Finding a crystal with a chosen minimum direct gap among crystals of space group Pm that contain nitrogen

We look for a crystal among 13 crystals of space group Pm that contain nitrogen whose minimum direct gap is 2.3 eV, to within 0.1 eV. Each candidate is calculated in turn with PBE, using VASP.

The table below gives the volume per atom of the candidates, as obtained in earlier calculations.

```
candidate    volume per atom (Å³)
Y2AlGaN4                     14.8
Al2GaN3                      11.0
HfGe2N4                      14.1
Ga3AlN4                      11.5
Y4Ga3BN8                     14.9
AlIn3N4                      14.6
YAlB2N4                      10.6
Ge2SnN4                      14.0
ScGa3In4N8                   14.3
Ga2BAsN4                     10.6
Al2GaBN4                      9.7
Hf3Ge3N8                     14.7
Y2AlGaIn2N6                  12.3
```

Among crystals of space group Pm that contain nitrogen, a larger volume per atom has mostly gone together with a smaller minimum direct gap in earlier results. The search uses this as a guide.

1. The search begins with Al2GaBN4. Its calculated minimum direct gap is 3.6 eV.
2. The result lies above the target. We therefore move to a larger volume per atom and calculate Y2AlGaIn2N6 (12.3 Å³), which yields 1.4 eV.
3. A straight line through the last two results places the target at a volume per atom of about 11.2 Å³. The closest remaining candidate is Al2GaN3 (11.0 Å³), which gives 3.0 eV.
4. From a linear estimate through the last two results, the target lies near a volume per atom of 11.6 Å³. The closest remaining candidate is Ga3AlN4, at 11.5 Å³, which gives 2.2 eV.

This crystal therefore meets the requirement, which completes the search.